We search 14 crystals of space group C2 for one with a band gap of 5.9 eV to within 0.2 eV, running r2SCAN calculations in GPAW one candidate at a time. We took structures that had already been relaxed with PBEsol.

We already have the mean atomic mass for all candidates, as listed below.

```
candidate     mean atomic mass (u)
SiGeSn2O8                    38.84
Zn2Cu4SiGeS8                 46.38
Ga3In2P5                     59.37
TeSe                        103.29
ZrSi2O6                      27.04
In2Cu2Te3S                   96.45
Al8Cu3Ir                     49.89
V2ZnCdO7                     35.61
Ge2SnO6                      40.00
Ga3In2As5                    81.34
HfSi2O6                      36.74
Cu2NCl                       44.14
TiMoSi2Ge2                   57.54
Ga3In2N5                     50.88
```

In earlier results for crystals of space group C2, mean atomic mass and band gap mostly move in opposite directions: a higher mean atomic mass tends to mean a smaller band gap.

We start with Zn2Cu4SiGeS8, whose band gap comes out as 1.2 eV.

Too low. We move to ZrSi2O6, whose mean atomic mass is lower at 27.04 u, and get 5.9 eV.

With this result within the tolerance, we have found our crystal after two runs in total.